The aim is to find the pressure that brings the shortest interatomic distance of BaZrO3 (cubic perovskite) to 1.952 Å, with a tolerance of 0.010 Å. Runs were done with PBEsol in the unnamed code. The available settings are limited to -2, -1, 0, 3, 7, 15, 30, 50 and 100 GPa.

A first calculation was made at −2 GPa, giving 2.099 Å.

The value so far is too high. Since pressure usually brings the atoms closer together, the next run uses −1 GPa, which gives 2.095 Å.

A straight line through the last two runs reaches the target at about 34.8 GPa. The nearest available setting is 30 GPa, which gives 1.997 Å.

The linear estimate based on the last two points is about 44.2 GPa. Since 50 GPa is the nearest setting that can be used, it was run next and yields 1.957 Å.

This falls within the tolerance, so the search is complete after four runs.